### Search among crystals of space group Amm2 that contain arsenic for a prescribed density

Target: a density of 4.706 g/cm³ within 0.100 g/cm³, among 15 crystals of space group Amm2 that contain arsenic. Each candidate was calculated individually with PET-OMAD-S using UPET 0.3.1.

The mean atomic mass of each candidate, known beforehand, is listed below.

| candidate | mean atomic mass (u) |
|---|---|
| Na4Au2SbAs | 85.32 |
| Al3Ga3As2N4 | 41.33 |
| Al2Ga2As3P | 56.14 |
| In4AsN3 | 72.03 |
| AlIn3As4 | 83.89 |
| In4As3N | 87.26 |
| Al4GaIn3As8 | 70.09 |
| ZrHf3As3C | 107.93 |
| ZnSnAs2 | 83.48 |
| AlIn3Sb3As | 101.46 |
| AlIn3AsP3 | 67.41 |
| K4Ag2AsP | 59.75 |
| Ga4As3P | 66.83 |
| B4Sb3As | 60.43 |
| Y2GaSn2As | 93.31 |

Earlier results for crystals of space group Amm2 that contain arsenic show that those with a higher mean atomic mass mostly have a higher density. This trend guided the choice of candidates.

For B4Sb3As, the first candidate, the calculated density is 5.993 g/cm³. The value lies above the target. Al3Ga3As2N4, whose mean atomic mass is lower at 41.33 u, was calculated next and gives 4.641 g/cm³. This crystal meets the criterion, and the search stops here.